At which pressure does the band gap of GaB2PN2 (P3m1) come to 0.35 eV, within a tolerance of 0.01 eV? Calculations with LDA, carried out in ABINIT 10.8.3, are used to answer this. Runs were possible at 0, 5, 10 and 15 GPa only, and the discussion below is confined to these settings.

At 0 GPa, the initial calculation yields a value of 0.58 eV.

An extreme setting was chosen for the first run, and the result exceeds the target. Consequently the search is confined to one side of the range. The next run, at 5 GPa, returns 0.50 eV.

A straight line through the last two results reaches the target at about 14.4 GPa. The nearest available setting is 15 GPa, which gives 0.36 eV.

The result agrees with the target of 0.35 eV to within the tolerance, so no further runs are required.

All calculations discussed in this section are summarised below in chronological order.

| pressure (GPa) | band gap (eV) |
|---|---|
| 0 | 0.58 |
| 5 | 0.50 |
| 15 | 0.36 |